# Which strain along [0001] under uniaxial stress gives Ge3Sn (P6_3mc) the wanted volume per atom

The task is to find the strain along [0001] under uniaxial stress that brings the volume per atom of Ge3Sn (P6_3mc) to 26.058 Å³ within 0.050 Å³. I use r2SCAN in VASP 6.6.1 for each run. For the calculations, I am limited to -3, -1.5, 0, +1.5 and +3 %.

A first run at 0 % yields 25.806 Å³.

With the value too low, I use the fact that stretching a crystal usually gives it more volume and pick +3 % next. This gives 26.339 Å³.

A linear estimate from the last two runs puts the target at about +1.4 %. I use the nearest setting, +1.5 %, and obtain 26.075 Å³.

This is within the tolerance, so the search ends here after three runs.